The question here is which of 13 crystals that contain germanium has a maximum zone-centre phonon frequency without LO shift of 295 cm⁻¹, to within 30 cm⁻¹. I calculated the maximum zone-centre phonon frequency without LO shift of the candidates one after another with SevenNet-0, using SevenNet 0.13.0. Table 1 lists the volume per atom of each candidate, taken from earlier calculations.

```
candidate	volume per atom (Å³)
Ge11C (P3m1)	21.4
La3Ge2N3O4 (I-4m2)	13.0
BaGe2PbO6 (P4/mmm)	12.3
Si3Ge3N8 (C2)	10.6
Zn4SiGeO8 (I-4)	12.2
Si5Ge2PbC4 (P3m1)	15.2
Ti2SiGeO8 (I-4m2)	10.4
CoSiGe (half-Heusler)	13.8
CaGeS2 (R-3m)	21.8
KSrGeO3F (P-6m2)	20.0
Hf2GeN4 (R3m)	12.4
Ta3V7Ge6 (P-62m)	14.8
Sc3Ge2N3O4 (I-4m2)	10.8
```

The choice of candidates was guided by earlier results for crystals that contain germanium, in which a larger volume per atom was mostly accompanied by a lower maximum zone-centre phonon frequency without LO shift.

1. I started the search with La3Ge2N3O4, whose maximum zone-centre phonon frequency without LO shift came out as 778 cm⁻¹.
2. The result lies above the target, which calls for a larger volume per atom. I took KSrGeO3F, at 20.0 Å³, and its calculation gave 786 cm⁻¹.
3. The calculation for KSrGeO3F departs from the rule of thumb, moving away from the target. Other factors besides the volume per atom evidently play a role. I proceeded with the search. Since the result is above the target, the next candidate was CaGeS2, with a larger volume per atom of 21.8 Å³. This gave 280 cm⁻¹.

This matches the target of 295 cm⁻¹ within the tolerance, so the search ended here after three runs.